To see where the band gap of LaAlO3 (cubic perovskite) comes to 3.54 eV within 0.03 eV, I varied the share of La replaced by Y and calculated each case with r2SCAN+D3(BJ)-ATM in the unnamed plane-wave code. I can't choose the setting freely. The runs can be done at 0, 25, 50, 75 and 100 % and at no other values.

Starting at 50 %, I got a value of 3.69 eV. Since the value was too high and one run says nothing about the direction, I checked 25 % too and found 3.86 eV.

A straight line through the last two runs reaches the target at about 72 %. The nearest setting I could use was 75 %, and it gave 3.56 eV. This meets the target of 3.54 eV within the tolerance, and I ended the search after three runs.